Finding the pressure that gives HfO2 (P4_2/nmc) a chosen lattice parameter c

Our task is to find the pressure at which HfO2 (P4_2/nmc) has a lattice parameter c of 5.10 Å, within 0.01 Å. Calculations with PET-OMAD-S, run in UPET, will answer it. The choice is restricted to 0, 2.5, 5 and 7.5 GPa, since these are the only settings at which a run can be made.

We begin at 0 GPa and obtain 5.16 Å. So far the value is too high. Physics gives a clear hint here: pressure usually shortens the lattice parameters. Following that hint, we move to 5 GPa and obtain 5.09 Å.

The search is finished, since this value is close enough to 5.10 Å. It took two runs. An exact value of 5.10 Å would lie, by interpolation, at about 4.29 GPa.